Searching crystals that contain lanthanum for a given Young's modulus

Using SevenNet-l3i5 in SevenNet, we calculate the Young's modulus of 14 crystals that contain lanthanum one after the other until one reaches 81 GPa within 6 GPa. The starting point is the mean nearest-neighbour distance of each candidate, which earlier calculations supply as follows.

| candidate | mean nearest-neighbour distance (Å) |
|---|---|
| La2YAu3O6 (C2/m) | 2.1205 |
| LaMoSb3 (Pbcm) | 2.9493 |
| La2ScAlO6 (R-3) | 2.0478 |
| La2LuScO6 (R3) | 2.2110 |
| La2Hf2O7 (Cmc2_1) | 2.1218 |
| LaLuAl2O6 (Fm-3m) | 2.0293 |
| La2HSe2F (P-6m2) | 2.6516 |
| LaScNb2O8 (C2) | 1.9773 |
| La4FeRu3Si4 (I-42m) | 2.5886 |
| La2TeSO2 (C2/m) | 2.4271 |
| Sr2LaTaO6 (R-3) | 2.1572 |
| KLaTa2O6 (P4/mmm) | 2.1880 |
| La4B2O5 (C2/m) | 1.9023 |
| LaTe (rock salt) | 3.2459 |

The choice of the next candidate follows a trend seen in earlier results for crystals that contain lanthanum: a larger mean nearest-neighbour distance mostly comes with a lower Young's modulus.

The search starts with Sr2LaTaO6. Its Young's modulus is 123 GPa. Since the result exceeds the target, the next candidate has a larger mean nearest-neighbour distance. We take La4FeRu3Si4 (2.5886 Å) and find 77 GPa. This crystal matches the target 81 GPa and ends the search after two runs.